## Protocol: the pressure needed for a target lattice parameter c of MgReBiSb (I4/mmm)

I want to find the pressure at which MgReBiSb (I4/mmm) has a lattice parameter c of 18.91 Å, within 0.02 Å. For this, I run PBEsol calculations in VASP. The protocol allows runs at 0, 1, 2 and 3 GPa and at no other settings.

I start at 0 GPa. The result is 19.24 Å. The result so far is too high. Since pressure usually shortens the lattice parameters, I move to 1 GPa, which gives 19.12 Å. The linear estimate from the last two runs is about 2.8 GPa. The closest setting is 3 GPa. It gives 18.92 Å. This is close enough to 18.91 Å, so no further run is needed.